### Worked example: searching crystals of two elements for a target minimum direct gap

The task: among 8 crystals of two elements, find one with a minimum direct gap of 2.936 eV, give or take 0.100 eV. Each candidate is calculated separately with r2SCAN+SOC, using the unnamed code. The structures used here were relaxed beforehand with PBE.

The candidates and their known mean atomic mass are as follows.

```
candidate         mean atomic mass (u)
RuSi (P2_13)                      64.6
GaN (wurtzite)                    41.9
Si3Ge13 (P3m1)                    64.3
TlBr (rock salt)                 142.1
SiGe3 (Cm)                        61.5
FeSi (P2_13)                      42.0
AlN (wurtzite)                    20.5
B6As (R-3m)                       20.0
```

To choose the next candidate, we use a trend from earlier results for crystals of two elements: where the mean atomic mass is higher, the minimum direct gap is mostly smaller.

First up is Si3Ge13, with a result of 0.239 eV. This is too low, so a crystal with a lower mean atomic mass is chosen next: B6As, with a mean atomic mass of 20.0 u. It gives 2.898 eV. That matches the target of 2.936 eV, so the search ends with this crystal.